Among 11 sheets that contain selenium, I searched for one with a minimum direct gap within 0.03 eV of 1.42 eV, calculating the candidates one at a time with r2SCAN+D3(BJ)-ATM in the unnamed plane-wave code.

Earlier calculations give the mean nearest-neighbour distance of all candidates, as listed below.

\begin{tabular}{lrr}
\hline
candidate & form & mean nearest-neighbour distance (Å) \\
\hline
Bi2Sb2Te3Se3 & 3 layers & 2.9118 \\
ScSbTe2Se & single layer & 2.8476 \\
Sn4Se7S & 2 layers & 2.6744 \\
YSbTe2Se & single layer & 2.9310 \\
WSeS & 2 layers & 2.4470 \\
InSe & single layer & 2.6446 \\
ZrHf2Se6 & 4 layers & 2.6721 \\
GaSe & 3 layers & 2.4449 \\
WMoSe4 & 3 layers & 2.5264 \\
Sn4Se5S3 & single layer & 2.6327 \\
MoTeSe & 3 layers & 2.5904 \\
\hline
\end{tabular}

For sheets that contain selenium, earlier results indicate that a larger mean nearest-neighbour distance mostly goes with a smaller value of minimum direct gap, and I chose the candidates with this in mind.

I started with InSe, which gives 2.09 eV. That is too high, so I turned next to a crystal with a larger mean nearest-neighbour distance: YSbTe2Se, whose mean nearest-neighbour distance is 2.9310 Å. It gives 1.41 eV. After two runs, YSbTe2Se meets the target with 1.41 eV.